Task: among 12 point defects in crystals that contain hafnium, find one whose change in volume per atom is -3.02 %, within 0.20 %. Candidates are computed one after another. We use PBE+D3(BJ) in GPAW 26.7.0. From earlier calculations we have the following distances to the site's neighbours.

```
candidate    crystal structure                      defect  mean distance to neighbours (Å)
ZrHfS4                    P2/m  Sb-doped, cell of 24 atoms                           2.5958
ZrHf3SeS7                   Cm  Nb-doped, cell of 24 atoms                           2.5007
HfSnSe4                  P-3m1   V-doped, cell of 24 atoms                           2.5360
HfTaTe2Se2                  Pm  Br-doped, cell of 24 atoms                           2.7823
ZrHf3S8                   C2/m                    12.5% Br                           2.7626
HfSnSe2S2                 P3m1  Bi-doped, cell of 24 atoms                           2.7625
HfS2                 CdI2 type  La-doped, cell of 27 atoms                           2.8452
ZrHf3Se5S3                P3m1  Bi-doped, cell of 36 atoms                           2.8096
ZrHfTeSe3                   Pm  Nb-doped, cell of 24 atoms                           2.6505
ZrHfSnSe6                 P3m1  Sb-doped, cell of 36 atoms                           2.9448
Hf2Sn3Se3S7               P3m1                     14.3% P                           2.6150
Hf5Se4S6                  P3m1  Zr-doped, cell of 45 atoms                           2.5645
```

Among point defects in crystals that contain hafnium, a larger distance to the site's neighbours mostly goes with a larger change in volume per atom. Earlier results show this. We use it to pick the next candidate.

First candidate: ZrHf3S8 with 12.5% Br, with a change in volume per atom of 1.37 %.

The result lies above the target. So we move to a smaller distance to the site's neighbours. V-doped HfSnSe4, with 2.5360 Å, gives -3.12 %.

That is the crystal we wanted. The search took two runs.